This search looks among 11 crystals that contain sodium for one with a minimum direct gap of 2.6 eV, within 0.1 eV. Candidates are calculated one by one with WC in Quantum ESPRESSO. Relaxation of the structures was done earlier, with PBEsol. For each candidate, the known mean atomic mass is shown in the table.

| candidate | mean atomic mass (u) |
|---|---|
| NaInS2 (R-3m) | 50.48 |
| NaCNO (R3m) | 16.25 |
| NaTaSO2 (P4/mmm) | 53.60 |
| NaSbO3 (Pnma) | 38.55 |
| KNaGa2Te4 (I422) | 88.99 |
| NaNbO3 (Pnma) | 32.78 |
| Na2WSnO6 (R-3) | 44.45 |
| NaAgCl2 (P4/mmm) | 50.44 |
| NaMgAs (P4/nmm) | 40.74 |
| NaNbO3 (cubic perovskite) | 32.78 |
| NaLiAs2Se4 (Cm) | 61.96 |

For crystals that contain sodium, earlier results link the mean atomic mass and the minimum direct gap. A higher mean atomic mass mostly means a smaller minimum direct gap. The choice of candidates follows this rule.

The first candidate is NaAgCl2. Its minimum direct gap comes out at 3.3 eV.

The result is above the target. The next choice is NaLiAs2Se4, with a higher mean atomic mass of 61.96 u. It gives 0.6 eV.

Joining the last two results by a straight line points to a mean atomic mass near 53.43 u. NaTaSO2 is nearest among those left, with 53.60 u, and gives 1.4 eV.

This is too low, so the next candidate has a lower mean atomic mass: NaInS2, with 50.48 u. It gives 2.0 eV.

The search ends without a match. From the results so far and the search rule, the wanted crystal should have a mean atomic mass between 50.44 u and 50.48 u. No untried candidate lies in that range. The closest result was that of NaInS2, at 2.0 eV.